The question here is which pressure sets the minimum direct gap of Sc2TiPbO6 (R32) to 2.06 eV, within 0.01 eV, and we answer it with r2SCAN calculations in VASP. Calculations are possible at 0, 3, 6 and 9 GPa and at no intermediate or further settings.

Our first run uses 0 GPa and returns 2.14 eV. A first result above the target at the outermost setting leaves only one direction open. The search therefore turns to 6 GPa and finds 2.00 eV. The last two runs, joined by a straight line, point to about 3.4 GPa. At 3 GPa, the nearest available setting, the result is 2.06 eV. The run at 3 GPa gives 2.06 eV, which meets the target of 2.06 eV. The search takes three runs.